**Finding the biaxial strain in the (100) plane that gives CoCuSi2 (Pmn2_1) the density we want**

The question was at which biaxial strain in the (100) plane the density of CoCuSi2 (Pmn2_1) reaches 6.03 g/cm³, within 0.01 g/cm³. I answered it with PBE calculations in Quantum ESPRESSO. Only -2.25, -1.5, -0.75 and 0 % are available as settings for these runs.

The first run, at 0 %, gave 5.93 g/cm³. With the current value too low, and given that stretching a crystal usually lowers its density, the sensible next step was -0.75 %. It produced 5.96 g/cm³. From a linear estimate through the last two runs, the target should be at about -2.50 %. At -2.25 %, the nearest available setting, the result was 6.03 g/cm³. This lands close enough to the target of 6.03 g/cm³, and the search ended after three runs.

Below is a table of all the runs described above, in the order I made them.

```
strain (%)  density (g/cm³)
0                      5.93
-0.75                  5.96
-2.25                  6.03
```